# Crystals of space group Pc that contain sulfur screened by formation energy

Starting from 9 crystals of space group Pc that contain sulfur, candidates were calculated one by one with PBEsol in VASP 6.6.1 to find one with a formation energy of -0.95 eV/atom, within 0.04 eV/atom.

The mean atomic mass was available for all candidates before the search and is shown in the following table.

<table>
<tr><th>candidate</th><th>mean atomic mass (u)</th></tr>
<tr><td>CaZrCu2S4</td><td>48</td></tr>
<tr><td>SnSeS</td><td>77</td></tr>
<tr><td>MgCdSeS</td><td>62</td></tr>
<tr><td>Zn2Cd2Hg2Se3S3</td><td>91</td></tr>
<tr><td>CaLi2ZrS4</td><td>34</td></tr>
<tr><td>Sb4SeS</td><td>100</td></tr>
<tr><td>Pd2TeS3</td><td>73</td></tr>
<tr><td>BaHg2Si2S7</td><td>68</td></tr>
<tr><td>Ga2Cu2Te3S</td><td>85</td></tr>
</table>

The choice of the next candidate was guided by earlier results for crystals of space group Pc that contain sulfur: in these, a higher mean atomic mass was mostly found together with a higher formation energy.

Zn2Cd2Hg2Se3S3 was taken as the first candidate. Its formation energy was -0.47 eV/atom. Being too high, this pointed to a crystal with a lower mean atomic mass. The choice was BaHg2Si2S7, with 68 u, and it gave -0.72 eV/atom. The straight line through the two latest results met the target at a mean atomic mass of about 47 u, and CaZrCu2S4, at 48 u, was the nearest candidate left. It gave -1.19 eV/atom. A linear estimate from the last two results placed the target near a mean atomic mass of 58 u. The closest remaining candidate was MgCdSeS, at 62 u, which gave -0.95 eV/atom. With -0.95 eV/atom, MgCdSeS came within the tolerance, and the search stopped after four runs.